The question addressed is at which pressure the lattice parameter c of Mg4Ga2O7 (P6_3/mmc) reaches 32.0594 Å, within 0.0500 Å. This is answered by PBEsol calculations in VASP 6.6.1. For this question, results can be obtained at 0, 4, 8 and 16 GPa only.

A first run was made at 16 GPa, giving 31.2697 Å. It is known that pressure usually shortens the lattice parameters. As the current value is too low, 8 GPa is chosen for the next run, and a value of 31.7539 Å is obtained. A straight line through the last two runs reaches the target at about 3.0 GPa. The nearest available setting, 4 GPa, was run next and gave 32.0280 Å. At 4 GPa, a value of 32.0280 Å was found, which meets the target of 32.0594 Å. The search took three runs.